Among 12 crystals that contain cadmium, which reaches a maximum zone-centre phonon frequency without LO shift of 383 cm⁻¹ to within 10 cm⁻¹? Calculations with the unnamed code at the PBEsol level, one crystal at a time, decide it.

The bulk modulus of each candidate is known from earlier calculations and listed below.

| candidate | structure | bulk modulus (GPa) |
|---|---|---|
| Mg2Zn2CdTe5 | Imm2 | 42.14 |
| CdS | zinc blende | 61.42 |
| CaCdSn2P4 | I-4 | 56.33 |
| CdSn5Se6 | C2/m | 55.94 |
| Mg2Zn2CdS5 | I-4m2 | 65.93 |
| Zn5CdTe6 | P31m | 48.32 |
| CdCuSi | P6_3/mmc | 89.53 |
| Zn2Cd3Hg3Se8 | Cmm2 | 54.58 |
| K2ZnCdAs2 | P-6m2 | 30.85 |
| Mg2Zn2CdS5 | R3m | 64.78 |
| CdCu2SiSe2S2 | Fmm2 | 76.88 |
| In2Cd | antifluorite | 42.66 |

Earlier results for crystals that contain cadmium show that those with a higher bulk modulus mostly have a higher maximum zone-centre phonon frequency without LO shift, which guides the choice. First up is Zn2Cd3Hg3Se8: 211 cm⁻¹. Since the value is too low, we pick CdCu2SiSe2S2 with its higher bulk modulus (76.88 GPa) and obtain 457 cm⁻¹. A straight line through the last two results puts the target at a bulk modulus of about 70.17 GPa. Closest among those left is Mg2Zn2CdS5 (I-4m2) (65.93 GPa), which gives 389 cm⁻¹. The result is within tolerance, so this is the crystal sought, and the search ends after three runs.